## A crystal with a chosen density, picked from crystals of space group Imm2 that contain nitrogen

Question: which of 12 crystals of space group Imm2 that contain nitrogen has a density of 7.17 g/cm³, within 0.30 g/cm³? The density is calculated with PET-OMat-S in UPET 0.3.1, one candidate at a time.

For every candidate, the mean atomic mass is already known. It is listed below.

| candidate | mean atomic mass (u) |
|---|---|
| ZrWN2 | 75.77 |
| ZrVMoN3 | 46.69 |
| HfTi2CN2 | 52.37 |
| Ta5NbC3N3 | 89.64 |
| Si2Ge3SnN8 | 36.06 |
| HfCrN2 | 64.62 |
| BaSi6N8 | 27.86 |
| YScInN3 | 48.45 |
| Ta2NbCN2 | 82.47 |
| AlIn2N3 | 49.77 |
| P3N5 | 20.37 |
| Ga3P2N | 47.52 |

In earlier data on crystals of space group Imm2 that contain nitrogen, candidates whose mean atomic mass is higher mostly also have a density that is higher. The next pick relies on this.

The first candidate is HfTi2CN2. Its density is 8.19 g/cm³.

Too high. Next is a crystal with a lower mean atomic mass, ZrVMoN3 at 46.69 u. Result: 7.23 g/cm³.

This is the crystal searched for. The search ends.